The question here is which of 9 crystals that contain carbon has a band gap of 1.068 eV, to within 0.050 eV. I calculated the band gap of the candidates one after another with RPBE, using Elk. The structures used here had been relaxed with PBE in advance.

For all candidates the mean atomic mass is available beforehand. I list it in the following table.

<table>
<tr><th>candidate</th><th>structure</th><th>mean atomic mass (u)</th></tr>
<tr><td>TiNbC2</td><td>R-3m</td><td>41</td></tr>
<tr><td>HfSiC2</td><td>R3m</td><td>58</td></tr>
<tr><td>TiSiC2</td><td>P6_3mc</td><td>25</td></tr>
<tr><td>SrHfCO</td><td>R3m</td><td>74</td></tr>
<tr><td>TaWC2</td><td>R-3m</td><td>97</td></tr>
<tr><td>NbAlC2</td><td>R-3m</td><td>36</td></tr>
<tr><td>TaNbC2</td><td>R-3m</td><td>74</td></tr>
<tr><td>TiSiC2</td><td>R3m</td><td>25</td></tr>
<tr><td>SiC</td><td>wurtzite</td><td>20</td></tr>
</table>

Among crystals that contain carbon, a higher mean atomic mass has in earlier calculations mostly gone together with a smaller band gap, and I relied on this to choose the next candidate.

The search opened with NbAlC2, which yielded 0.000 eV.

Since the result is below the target, the next candidate was SiC, with a lower mean atomic mass of 20 u. This gave 2.359 eV.

Since the result is above the target, the next candidate was TiSiC2 (P6_3mc), with a higher mean atomic mass of 25 u. This gave 1.037 eV.

With this result inside the tolerance, I identified this crystal as the one sought.